# Cd6Te3SeS2 (Cm): the biaxial strain in the (001) plane that gives a chosen density

Goal: the biaxial strain in the (001) plane at which the density of Cd6Te3SeS2 (Cm) reaches 5.35 g/cm³, within 0.01 g/cm³. Calculations use PET-MAD-S 1.6 in UPET 0.3.1. The choice is limited to -2, -1, 0, +1 and +2 %. Runs at other settings are not possible.

The search starts at −2 %, which gives 5.52 g/cm³.

Stretching a crystal usually lowers its density. The value so far is too high. So −1 % is tried next. It gives 5.47 g/cm³.

Drawing a straight line through the two latest runs points to about +1.4 %. So the next run is at +1 %, which gives 5.39 g/cm³.

By a straight line through the last two results, the target lies near +2.0 %. +2 % is the closest setting available. It yields 5.35 g/cm³.

The target was 5.35 g/cm³. This result is within the tolerance. No further runs are needed.